The biaxial strain in the (111) plane at which the mean nearest-neighbour distance of ZnO (zinc blende) reaches 2.0099 Å, within 0.0007 Å, is determined from calculations with PBE+D3 in CP2K. Only the settings 0, +1.5, +3 and +4.5 % could be sampled in the runs.

Starting at +1.5 %, the calculation yields 2.0040 Å. The last value was found to be too low. This points to the side of +3 %, because stretching a crystal usually moves its atoms apart, and a value of 2.0086 Å was obtained with that setting. The change moved the result towards the target without reaching it, so the setting is advanced further to +4.5 %. This gives 2.0103 Å. This result meets the target within the tolerance. The search was accordingly concluded, three runs having been made in all.